### A search among crystals of space group P-3m1 for a chosen shear modulus

The task here is to find, among 8 crystals of space group P-3m1, a crystal whose shear modulus is 120.7 GPa within 4.0 GPa. Each candidate is calculated in turn with MACE-MPA-0 in MACE 0.3.16.

The following table gives the mean nearest-neighbour distance for each candidate. All values come from earlier calculations.

```
candidate   mean nearest-neighbour distance (Å)
ScFeAu2O4                                2.0804
In2AgAu2                                 2.8315
Ti3C2N                                   2.1395
MgHfAl2O6                                1.9091
Ta5Nb                                    2.8645
Sc3GaCu4O8                               1.9123
TiMnSb2                                  2.7393
Co2PtSi6                                 2.3129
```

Earlier results for crystals of space group P-3m1 show that those with a larger mean nearest-neighbour distance mostly have a lower shear modulus. We use this to guide the choice among the candidates.

Starting with In2AgAu2, we obtain a shear modulus of 12.5 GPa. To raise the value, the next candidate is Ti3C2N, with a smaller mean nearest-neighbour distance, namely 2.1395 Å. Its result is 200.0 GPa. We are above the target, so a crystal with a larger mean nearest-neighbour distance comes next. For TiMnSb2, with 2.7393 Å, the value is 36.1 GPa. Since the value is too low, we choose Co2PtSi6, which has a smaller mean nearest-neighbour distance of 2.3129 Å. The calculation yields 48.9 GPa. The search ends here without a match. Taken together, the results so far and the rule that guided the search place the wanted crystal at a mean nearest-neighbour distance between 2.1395 Å and 2.3129 Å. However, none of the candidates still untried falls in that interval. The nearest result came from Co2PtSi6, with 48.9 GPa.